The question was at which biaxial strain in the (001) plane the effective electron mass of Zr3N2O3 (Cmc2_1) would be 1.20 mₑ, with a tolerance of 0.01 mₑ. It was answered by runs with PBE in VASP. Calculations could be carried out only at -2.25, -1.5, -0.75 and 0 %.

Starting at 0 %, the calculation returned 1.30 mₑ.

At the outermost setting, the first run had returned a value above the target. The search continued on the one remaining side with -1.5 %, which gave 1.14 mₑ.

A linear estimate from the last two runs gave about -0.94 %, and the calculation was therefore made at -0.75 %, the nearest setting, yielding 1.20 mₑ.

The result lay within the tolerance around the target of 1.20 mₑ, so no further run was made.